**Selecting from crystals that contain silicon by minimum direct gap**

There are 11 crystals that contain silicon to choose from. The aim is a minimum direct gap of 2.59 eV, within 0.20 eV. Candidates are calculated one after the other with r2SCAN in VASP. The formation energy of each candidate is known from earlier calculations. The values are listed below.

| candidate | formation energy (eV/atom) |
|---|---|
| Zr3SiO8 (P2/m) | −3.4055 |
| Si2GeC3 (P6_3mc) | −0.1197 |
| LaNbSi2O8 (I-4m2) | −3.0690 |
| K3SiF7 (P4/mbm) | −3.3309 |
| Ag2SiPbO4 (P-6m2) | −0.9245 |
| Si3C2O10 (C2) | −2.1616 |
| SiGeSn2O8 (Imm2) | −2.0478 |
| Si3SnO8 (C2) | −2.6439 |
| RuSi (P2_13) | −0.6539 |
| HfSi3C4 (P3m1) | −0.2543 |
| Ca2SiO4 (P6_3mc) | −3.1173 |

Earlier results suggest a rule that holds for crystals that contain silicon. Where the formation energy is higher, the minimum direct gap is mostly smaller. We follow this rule in choosing candidates.

We begin with Ag2SiPbO4. The result is 1.98 eV. The value is too low. A lower formation energy is called for, so Si3C2O10 comes next (−2.1616 eV/atom). The result is 6.92 eV. The value is too high. A higher formation energy is called for, so SiGeSn2O8 comes next (−2.0478 eV/atom). The result is 2.50 eV. This crystal meets the requirement, and the search ends.